The target is a maximum zone-centre phonon frequency without LO shift of 862.65 cm⁻¹, with a tolerance of 20.00 cm⁻¹. There are 15 crystals of space group R3m to choose from. Each maximum zone-centre phonon frequency without LO shift comes from a PBEsol calculation in GPAW.

Each candidate has a known bulk modulus from previous calculations. The table shows these values.

```
candidate    bulk modulus (GPa)
Cs2TeBr3Cl3               11.22
Zn3CdSe3S                 64.79
AlBAsN                   153.48
ZnAlSbTe                  51.86
AlInTeC                   60.93
Al2PN                    108.90
GaAlAs2                   71.57
ZnHgS2                    66.82
MgZnO2                   131.66
BeCdSeS                   67.00
Al2SbAs                   61.16
CaLi4MgSi2                28.64
MgCdSeS                   74.32
BaTiS3                    71.92
Na2Li2TeSe                26.20
```

Earlier results for crystals of space group R3m show a trend. Those with a higher bulk modulus mostly have a higher maximum zone-centre phonon frequency without LO shift. This trend guides the choice of candidates.

The first candidate is Cs2TeBr3Cl3. Its maximum zone-centre phonon frequency without LO shift comes out as 253.70 cm⁻¹. The result is below the target. The next candidate should have a higher bulk modulus. That is MgZnO2, at 131.66 GPa, which gives 540.04 cm⁻¹. The value is too low. The next crystal, AlBAsN, has a higher bulk modulus of 153.48 GPa. The result is 870.23 cm⁻¹. The search is complete after three runs. This crystal meets the target.